For In4AsP3 (Amm2), the aim is to find the share of In replaced by Al at which the mean nearest-neighbour distance comes to 2.505 Å, within 0.010 Å, using MACE-MPA-0 calculations in MACE 0.3.16. Within this work, runs are possible at 0, 25, 50, 75 and 100 % and at no other settings.

First, 50 % is tried, giving 2.451 Å. The value is too low. Which way to move is not yet known from one run, so 75 % is tried next and gives 2.424 Å. According to a linear estimate from the last two runs, the target lies near 0 %. The closest available setting, 0 %, gives 2.597 Å. Choosing 25 %, which lies between 0 % and 50 %, where the target is bracketed, gives 2.511 Å. The tolerance is satisfied at this point, which concludes the search.